Calculations with PBE in GPAW serve to find the strain along [0001] under uniaxial stress that brings the volume per atom of TaVC2 (P-6m2) to 10.25 Å³, to within 0.01 Å³. Calculations are available only at -1, 0, +1 and +2 %, so the answer must be chosen from these settings.

At +1 %, the starting point, the result is 10.21 Å³. Because stretching a crystal usually gives it more volume, a value that is too low calls for a move to +2 %. That setting gives 10.25 Å³. This meets the target: at +2 %, the value is 10.25 Å³, found after two runs.